**YbMn2Sb2 (P-3m1): density against biaxial strain in the (0001) plane**

For YbMn2Sb2 (P-3m1), the density depends on the biaxial strain in the (0001) plane. This search finds the biaxial strain in the (0001) plane that gives a density of 7.60 g/cm³, within 0.01 g/cm³. The calculations are done with PBEsol in VASP. Calculations are restricted to the settings -3, -2, -1 and 0 %.

The starting setting is -1 %. The calculated value there is 7.44 g/cm³. The value so far is too low. Since stretching a crystal usually lowers its density, the next setting is taken from the side this points to. That setting is -2 %. It gives 7.52 g/cm³. The linear estimate through the two latest points is -3.0 %. Rounded to an available setting, this is -3 %. The calculation there gives 7.60 g/cm³. The result is close enough to the target. The search finishes after three runs.